## Worked solution: a target longitudinal speed of sound among crystals of space group I4/mmm

I search 12 crystals of space group I4/mmm for a longitudinal speed of sound of 7.1 km/s, allowing 0.2 km/s. One candidate at a time, I compute the longitudinal speed of sound with PET-OMat-S in UPET 0.3.1. I use the known mean atomic mass of the candidates, given in the following table.

```json
[
  {"candidate": "HfCr2N3", "mean atomic mass (u)": 54.1},
  {"candidate": "Sc2InN3", "mean atomic mass (u)": 41.1},
  {"candidate": "Ni2RuSi6", "mean atomic mass (u)": 43.0},
  {"candidate": "Ag3AuCl4", "mean atomic mass (u)": 82.8},
  {"candidate": "Hf2Pd", "mean atomic mass (u)": 154.5},
  {"candidate": "ZrMo2CN2", "mean atomic mass (u)": 53.9},
  {"candidate": "YAl8Co4", "mean atomic mass (u)": 41.6},
  {"candidate": "Mn4Pt5", "mean atomic mass (u)": 132.8},
  {"candidate": "Na5Cd2As3", "mean atomic mass (u)": 56.5},
  {"candidate": "ZrRu2Si2", "mean atomic mass (u)": 69.9},
  {"candidate": "Ni2Ir3Si10", "mean atomic mass (u)": 65.0},
  {"candidate": "Ti4CN3", "mean atomic mass (u)": 30.7}
]
```

Among crystals of space group I4/mmm, a higher mean atomic mass has mostly gone with a lower longitudinal speed of sound in earlier results, and this guides my choice. The first candidate is ZrRu2Si2. Its longitudinal speed of sound is 6.3 km/s. The result is below the target. Next I try HfCr2N3, whose mean atomic mass is lower (54.1 u), and obtain 6.1 km/s. With HfCr2N3 I went further from the target, contrary to the rule of thumb. The mean atomic mass alone does not decide the matter, and I go on. Since that falls short, I pick Ti4CN3, with the lower mean atomic mass of 30.7 u. Its result is 9.8 km/s. I draw a straight line through the last two results. It meets the target at a mean atomic mass near 47.8 u, so I take Ni2RuSi6, with 43.0 u, and get 6.3 km/s. A straight line through the last two results puts the target at a mean atomic mass of about 40.2 u. Of the crystals left, Sc2InN3 comes nearest (41.1 u), and it gives 7.7 km/s. The result is above the target. Next I try YAl8Co4, whose mean atomic mass is higher (41.6 u), and obtain 7.0 km/s. This is the crystal I was looking for, found after six runs.